We ask which of 9 crystals that contain lithium has a mean nearest-neighbour distance of 2.543 Å, within 0.010 Å. The mean nearest-neighbour distance is calculated with PBEsol in GPAW 26.7.0, one candidate at a time.

The known mean atomic mass of each candidate is shown below.

| candidate | structure | mean atomic mass (u) |
|---|---|---|
| Li2HfTa | Pmm2 | 93 |
| Li2CdPb | P-6m2 | 83 |
| Li2WSnTe6 | R3 | 108 |
| LiZnPSe4 | I-4 | 60 |
| Li2HgSn | F-43m | 83 |
| LiCrPBr | P3m1 | 42 |
| LiBiS2 | Amm2 | 70 |
| Li7TaAs4 | C2/c | 44 |
| LiY3Te2S3 | P-62m | 69 |

Earlier results give a useful pointer here: among crystals that contain lithium, those with a higher mean atomic mass tend, in most cases, to have a larger mean nearest-neighbour distance as well.

1. The first candidate is LiBiS2, and its mean nearest-neighbour distance comes out as 2.583 Å.
2. Being above the target, this result leads us to LiY3Te2S3, which has a lower mean atomic mass of 69 u. The calculation returns 2.539 Å.

With 2.539 Å, LiY3Te2S3 meets the target of 2.543 Å, and the search ends after two runs.